Biaxial strain in the (001) plane and the density of MgInNi2 (Heusler)

I wanted to know at which biaxial strain in the (001) plane the density of MgInNi2 (Heusler) reaches 7.215 g/cm³, within 0.004 g/cm³. I answered this with calculations using PBE in Quantum ESPRESSO. The answer has to come from runs at -1.5, -0.75, 0, +0.75 and +1.5 %, as I cannot run at any other setting.

At 0 %, the first run gives 7.190 g/cm³.

So far the value is too low. Since stretching a crystal usually lowers its density, I moved to −0.75 %, which gives 7.216 g/cm³.

That result lies close enough to the target of 7.215 g/cm³, and the search stops after two runs.

Between the runs, an interpolation puts exactly 7.215 g/cm³ at about −0.721 %.